I looked for the strain along [0001] under uniaxial stress at which LiBS2 (P3m1) has a volume per atom of 14.13 Å³, allowing 0.02 Å³ either way, and used LDA in VASP for every run. The available settings are -2, -1, 0, +1 and +2 %. No runs are possible between or beyond these values.

I started at 0 %, which gave 14.34 Å³. The current value is too high. Stretching a crystal usually gives it more volume, so I chose -2 % as the next setting. It gave 14.13 Å³. Since this lies within the tolerance, no further runs were needed. The search took two runs in total.